# Tuning the volume per atom of SiS2 (I-42d) by share of S replaced by Se

The study seeks the share of S replaced by Se at which SiS2 (I-42d) has a volume per atom of 21.6 Å³, within 0.2 Å³. We run PBEsol in GPAW to find it. Runs are available at 0, 25, 50, 75 and 100 % and at no other setting.

We start at 25 % and obtain 22.6 Å³. This is too high, and one run does not show which way to go, so we try 0 % next. It gives 21.7 Å³. The result lies within the tolerance, which ends the search after two runs.